**AlN (wurtzite): finding the thickness of a film with (10-10) faces that gives a chosen band gap**

Goal: find the thickness of a film with (10-10) faces at which AlN (wurtzite) has a band gap of 3.040 eV (±0.003 eV). All runs used r2SCAN+D3(BJ) in VASP. Geometries come from an earlier relaxation with PBEsol. Runs are only available at 5.4, 8.1, 10.8 and 13.5 Å.

I started at 5.4 Å and got 3.031 eV. 10.8 Å comes next, because the first run sat at the limit of the settings and fell short, leaving only one side. It gives 3.129 eV.

With the target between the runs at 5.4 Å and 10.8 Å, the next run is at 8.1 Å, giving 3.039 eV. This is within the tolerance, and the search is done.